Here we have 14 crystals of three elements, and we want the one whose density is 3.208 g/cm³, give or take 0.200 g/cm³. The density of each candidate gets calculated with PBE in the unnamed code, one after the other. The table gives the mean atomic mass for all the candidates, known beforehand.

```
candidate         structure  mean atomic mass (u)
Al2BN3                   Cm                  17.8
TaPtGe4               P-6m2                 111.1
ZrTi3C4               Pm-3m                  35.4
BeB3P2                 R-3m                  17.2
Sn3Te2O              P6/mmm                 104.6
NiMoSi3              P6/mmm                  47.8
Be3CdSe4             I4/mmm                  56.9
Ta3AlN4                Pmmm                  78.2
ScAlN2             I4_1/amd                  25.0
MgCdS4               P4/mmm                  44.2
RhPbCl3    cubic perovskite                  83.3
Bi2Te2O3                 P1                 103.0
Be2CdTe3              I-4m2                  85.5
Ti4AlC3            P6_3/mmc                  31.8
```

So for crystals of three elements, earlier results say the mean atomic mass and the density mostly rise together. A higher mean atomic mass tends to mean a higher density, and we pick on that basis. Starting with Be2CdTe3, we get a density of 5.312 g/cm³. The result exceeds the target, and the search turns to a lower mean atomic mass. The choice is Be3CdSe4, at 56.9 u, which yields 4.995 g/cm³. The value is too high. A crystal with a lower mean atomic mass is taken next, Ti4AlC3 (31.8 u), and gives 4.358 g/cm³. That is too high, so a crystal with a lower mean atomic mass comes next: BeB3P2, with a mean atomic mass of 17.2 u. It gives 2.139 g/cm³. Drawing a straight line through these two points, the target falls near a mean atomic mass of 24.2 u. Closest among the remaining crystals is ScAlN2 (25.0 u), which gives 4.097 g/cm³. A straight line through the last two results puts the target at a mean atomic mass of about 21.5 u. Of the candidates left, Al2BN3 is nearest, at 17.8 u, and gives 3.045 g/cm³. So this is the crystal we were looking for.